Aim: find the number of layers at which MgI2 (CdI2 type) has a mean nearest-neighbour distance of 2.9202 Å, within 0.0002 Å, using MACE-MPA-0+D3(BJ) in MACE 0.3.16. Calculations can be done at 1, 2, 3 and 4 layers and at no other settings.

First run at 2 layers: 2.9217 Å. The result is too high. To find the direction, a second run is made at 4 layers, which gives 2.9201 Å. This meets the target of 2.9202 Å within tolerance, and no further runs are needed.